This search runs through 12 crystals with the Heusler structure that contain cobalt to find a Debye temperature of 494.4 K, allowing 10.0 K. Calculations with PET-OMat-S in UPET 0.3.1 are done for one crystal at a time.

Listed below is the mean atomic mass, already available, for each candidate.

\begin{tabular}{lr}
\hline
candidate & mean atomic mass (u) \\
\hline
MnGaCo2 & 60.63 \\
Al2CoAg & 55.19 \\
Hf2CoPd & 130.58 \\
BeAlCo2 & 38.47 \\
AlGaCo2 & 53.64 \\
Al2CoNi & 42.90 \\
TiBeCo2 & 43.69 \\
FeCo2Ge & 61.59 \\
TiCo2Mo & 65.42 \\
Fe2CoRh & 68.38 \\
MnCo2Si & 50.22 \\
Mn2FeCo & 56.16 \\
\hline
\end{tabular}

Earlier results for crystals with the Heusler structure that contain cobalt show that those with a higher mean atomic mass mostly have a lower Debye temperature. This guides the choice.

MnCo2Si is calculated first and gives a Debye temperature of 534.6 K. The result exceeds the target. The next candidate should have a higher mean atomic mass, and Mn2FeCo, at 56.16 u, is chosen. It yields 501.9 K. This crystal is the one sought, and the search ends.